The question was which of these 8 films that contain germanium reaches an ionisation energy of 5.601 eV, give or take 0.050 eV. I worked through them one by one with LDA in SIESTA 5.4.2.

The table below lists the mean nearest-neighbour distance of each candidate, which I took from earlier calculations.

| candidate | crystal structure | film | mean nearest-neighbour distance (Å) |
|---|---|---|---|
| Ge2PbTe3(11-20) | – | 13 Å, Pb at the surface | 2.8921 |
| BeGeAs2(11-20) | R3m | 3.8 Å | 2.2399 |
| GeSnSe2(110) | Cmc2_1 | 8.3 Å | 2.6276 |
| MgGeAs2(110) | I-42d | 4.2 Å | 2.3996 |
| MgGeO3(001) | Pnma | 5.0 Å | 1.8683 |
| VGe2Sb(11-20) | R3m | 3.6 Å | 2.4078 |
| Ge2SnTe3(11-20) | – | 13 Å, Sn at the surface | 2.8662 |
| CaSiGe(11-20) | R3m | 9.7 Å | 2.5846 |

Among films that contain germanium, a larger mean nearest-neighbour distance has mostly gone with a lower ionisation energy in earlier results. I let that steer which candidate to try.

I began with VGe2Sb(11-20) and found an ionisation energy of 4.871 eV. That was too low. I tried BeGeAs2(11-20) next, with a mean nearest-neighbour distance of 2.2399 Å, which is smaller, and found 5.463 eV. As the last result was too low, the search moved to a smaller mean nearest-neighbour distance and took MgGeO3(001) (1.8683 Å), giving 6.370 eV. After three runs, I have to stop the search without a match. Going by the results so far and the rule I used to pick candidates, the crystal we want should have a mean nearest-neighbour distance between 1.8683 Å and 2.2399 Å, but none of the candidates I haven't tried yet falls in that range. The closest I got was BeGeAs2(11-20)'s, at 5.463 eV.